The task: find the biaxial strain in the (0001) plane at which the Fermi velocity of NaMoSO (R3m) comes to 4.72 ×10⁵ m/s, within 0.01 ×10⁵ m/s. The runs use r2SCAN in the unnamed plane-wave code. Only a limited set of settings is available. It consists of -1, 0, +1 and +2 %.

The search begins at 0 %, with a result of 4.69 ×10⁵ m/s. The result is too low. One run says nothing about direction. So +2 % is tried. The result is 4.50 ×10⁵ m/s. The result moved away from the target. Next is -1 %, on the other side. It gives 4.72 ×10⁵ m/s. The result matches 4.72 ×10⁵ m/s within the tolerance. We stop here.